Among 11 crystals that contain sodium, one with an elastic constant C11 of 52.63 GPa, within 9.00 GPa, was sought. Candidates were calculated one after another with SevenNet-l3i5 in SevenNet 0.13.0.

Each candidate's formation energy, as obtained in earlier calculations, is given in the following table.

| candidate | formation energy (eV/atom) |
|---|---|
| NaLaTa2O7 (P4/mmm) | -2.86 |
| NaLi2F3 (I4/mmm) | -2.85 |
| Na2Pb6BiSbO12 (R-3) | -1.19 |
| NaCuAs (P6_3/mmc) | -0.21 |
| NaTi2BiO6 (P4/mmm) | -2.38 |
| BaNaZrTaO6 (F-43m) | -2.93 |
| NaLaSi2O6 (P4/mmm) | -2.65 |
| NaYSi2O6 (P4/mmm) | -2.67 |
| KNaTaNbO6 (R3) | -2.53 |
| NaAlS2 (P3m1) | -0.99 |
| KNaNb2O6 (R3) | -2.42 |

The choice of candidates followed a trend seen in earlier results for crystals that contain sodium: where the formation energy was higher, the elastic constant C11 was mostly lower. The first candidate was NaLi2F3, with a calculated elastic constant C11 of 98.48 GPa. Too high. A higher formation energy was sought, and KNaNb2O6, at -2.42 eV/atom, gave 185.43 GPa. With KNaNb2O6 the result moved away from the target, contrary to the rule of thumb. More than the formation energy was involved, so the search went on. Since the value exceeded the target, NaAlS2 was chosen for its higher formation energy of -0.99 eV/atom. Its result was 53.71 GPa. This crystal met the target, so the search stopped here.